Identifying a crystal among crystals that contain nickel with a required density

The aim is to find, among 13 crystals that contain nickel, a crystal whose density is 6.65 g/cm³ to within 0.20 g/cm³. Candidates are calculated one after another using r2SCAN in VASP.

Each candidate is listed below together with its known mean atomic mass.

| candidate | structure | mean atomic mass (u) |
|---|---|---|
| ZrNi2PdSi4 | Pm | 53 |
| InNi3Bi | P-6m2 | 100 |
| FeNiCu5Pt | Amm2 | 78 |
| HfVNiPt5Si8 | Pm | 93 |
| Al2NiCu4Ag | R3m | 59 |
| CoNi3Si8 | Cmmm | 38 |
| Al3NiCuRh | Amm2 | 51 |
| NiRuSiGe | Pmn2_1 | 65 |
| NiPdPtSi6 | Imm2 | 59 |
| CrNiPdPt | P2/m | 103 |
| NiPtSiGe | P2_1/m | 89 |
| Ba2NiWO6 | Fm-3m | 61 |
| Ni2PbO3 | Cmmm | 62 |

The selection is guided by a trend seen in earlier results for crystals that contain nickel: those with a higher mean atomic mass tend to have a higher density. ZrNi2PdSi4 is calculated first. Its density is 6.22 g/cm³. Since the value falls short of the target, the next candidate has a higher mean atomic mass. This is NiPdPtSi6 (59 u), which yields 6.50 g/cm³. This candidate satisfies the target within the tolerance, which completes the search after two runs.